At what strain along [1-100] under uniaxial stress does Nb2Mo2Se7S (P3m1) have a uniaxial stress of 2.36 GPa, within 0.20 GPa? This is determined by calculation, using PBE+D3(BJ) in GPAW 26.7.0. The settings that can be calculated are -1.6, -0.8, +0.8 and +1.6 %. Values in between cannot be run.

The initial run was made at +0.8 % and gave 1.21 GPa. Because more stretching needs more tensile stress, a value that is too low points towards +1.6 %. That setting is run next and yields 2.39 GPa. The result is within tolerance of the target of 2.36 GPa, and the search closes here. Interpolated between runs, the setting for exactly 2.36 GPa is approximately +1.580 %.